### Finding a crystal with a given mean nearest-neighbour distance among crystals of space group Cmmm

Which of 11 crystals of space group Cmmm comes to a mean nearest-neighbour distance of 2.5169 Å, within 0.0300 Å, is found by calculating the candidates one after another with PBEsol in VASP 6.6.1. The mean atomic mass needs no new calculation, since it is known for every candidate. Here it is.

```
candidate	mean atomic mass (u)
ReW2S6O3	66.19
V2Se5	70.96
Sn4TeSeS2	93.19
LaCoNi4	72.10
Ge3PbSe8	88.07
CoIr2RuSi8	64.09
CdAuSi8	53.41
TeSe3	91.13
Mn3GaCo4	58.78
AlCuF4	27.75
Co2NiRu	69.41
```

Among crystals of space group Cmmm, a higher mean atomic mass has mostly gone together with a larger mean nearest-neighbour distance in earlier results, and the search makes use of this.

1. We start with AlCuF4. Its mean nearest-neighbour distance is 1.8630 Å.
2. The last result lies below the target, which calls for a higher mean atomic mass. The candidate Co2NiRu, at 69.41 u, yields 2.5050 Å.

The value now falls within the accepted range around the target, so this is the crystal the search was after.